At which biaxial strain in the (10-10) plane does the density of Ge3C (P3m1) come to 5.618 g/cm³, within 0.010 g/cm³? We answer this with PBEsol calculations in VASP. Runs are available at -1.2, 0, +1.2 and +2.4 % and at no other setting.

The search begins at +2.4 %, which gives 5.455 g/cm³.

With the value too low, the study turns to the side that the physics favours, because stretching a crystal usually lowers its density. It runs 0 % and obtains 5.623 g/cm³. This falls inside the tolerance, and no further run is needed.